For GaBSbAs (R3m) I look for the biaxial strain in the (0001) plane that brings the minimum direct gap to 0.60 eV, give or take 0.01 eV, using PBEsol in VASP. Runs are possible at 0, +0.8, +1.6 and +2.4 % only, so I have to work with those points.

Run 1, at 0 %, gives 0.78 eV. The first run already sat at an end of the available settings and gave a value that is too high. Only one direction is left to try. I took +0.8 %, which gives 0.69 eV. Drawing a straight line through the last two results, I expect the target near +1.60 %. I run the closest setting, +1.6 %, and get 0.60 eV. That is within the tolerance, so I stop here after three runs.